The task for GaAlN2 (P3m1) is to find the share of Ga replaced by B that brings its lattice parameter a to 3.1657 Å, within 0.0200 Å, using PBE calculations in VASP. Available settings for the runs: 0, 33.3, 66.7 and 100 %, and no others.

Run 1, at 66.7 %, comes out at 2.9613 Å. Below target so far. To find out which way to go, the next run is at 0 % and gives 3.1710 Å. This meets the tolerance. Search finished.